The biaxial strain in the (001) plane is to be found at which SiO2 (rutile) has a c-axis lattice thermal conductivity at 300 K of 130.75 W/(m K), within 2.00 W/(m K). Calculations are done with PBEsol in VASP. Calculations are possible at -0.8, 0, +0.8 and +1.6 % and at no other setting.

The search begins at 0 %, which gives 120.89 W/(m K). This lies below the target. For a second point, the run at -0.8 % gives 130.03 W/(m K). This result lies within the tolerance, so no further runs are needed. Total: two runs.